# Worked example: searching crystals of space group F-43m for a target volume per atom

Here is a search problem. Which of these 14 crystals of space group F-43m has a volume per atom of 25.76 Å³ to within 0.80 Å³? We answer it with VASP at the PBE level, one candidate after another. For every candidate the mean atomic mass is already known. Here it is:

| candidate | mean atomic mass (u) |
|---|---|
| Mg2Se | 43 |
| BaBe4Ag | 47 |
| NbSnTe4 | 120 |
| HfO2 | 70 |
| KRu4O | 77 |
| ScGa5S | 61 |
| KBaLaWO6 | 60 |
| Si5O | 26 |
| WB5 | 40 |
| SiC5 | 15 |
| Hf5C3 | 116 |
| CaZrF4 | 35 |
| TbSbO4 | 57 |
| DyGaH4 | 39 |

Earlier results for crystals of space group F-43m show that those with a higher mean atomic mass mostly have a larger volume per atom. We use this to guide the choice.

We start with KRu4O, which gives 16.66 Å³. Being below the target, the result points to a higher mean atomic mass. For Hf5C3 (mean atomic mass 116 u), the calculation gave 25.32 Å³. The result is close enough, so the search can stop here with this crystal.